Finding the pressure that gives ZrO2 (fluorite) a chosen volume per atom

For ZrO2 (fluorite), the volume per atom depends on the pressure. The search seeks a volume per atom of 10.158 Å³, within 0.030 Å³. The calculations use CP2K 2026.2 with LDA. Runs can be made at 0, 4, 8, 12 and 16 GPa only.

The search starts at 0 GPa. This gives 10.572 Å³.

So far the value was too high. The search moved to 4 GPa because pressure lowers the volume per atom. This run gave 10.423 Å³.

A straight line through the last two runs reaches the target at about 11.1 GPa. The nearest available setting is 12 GPa. It gives 10.154 Å³.

This is within the tolerance, and the search ended.